Which of the 8 crystals of space group P3m1 that contain nitrogen has a mean nearest-neighbour distance of 2.1916 Å, within 0.0100 Å? To answer this, candidates were calculated one after another with PBEsol in GPAW. Below, the candidates are listed together with their previously known mean atomic mass.

| candidate | mean atomic mass (u) |
|---|---|
| La2AsN | 91.69 |
| ScBN2 | 20.95 |
| AlIn2N3 | 49.77 |
| ZrTiRuN3 | 47.03 |
| CdGeN2 | 53.26 |
| NbVN | 52.62 |
| Al3In3Sb2N4 | 60.41 |
| HfTi2CN2 | 52.37 |

The selection relied on a trend seen in earlier results for crystals of space group P3m1 that contain nitrogen, in which a higher mean atomic mass usually accompanies a larger mean nearest-neighbour distance. The first candidate, ScBN2, gave a mean nearest-neighbour distance of 1.6854 Å. To raise the value, a candidate with a higher mean atomic mass was selected. CdGeN2, with 53.26 u, gave 1.9294 Å. Joining the last two results by a straight line gives a mean atomic mass of approximately 87.98 u for the target. The candidate nearest to this, La2AsN (91.69 u), returned 2.5287 Å. The result lies above the target. The next candidate, Al3In3Sb2N4, has a lower mean atomic mass (60.41 u) and gave 2.2170 Å. On the basis of the results obtained so far and the rule that guided the search, the sought crystal should have a mean atomic mass between 53.26 u and 60.41 u. None of the untried candidates falls within this range. The closest value found was that of Al3In3Sb2N4, at 2.2170 Å.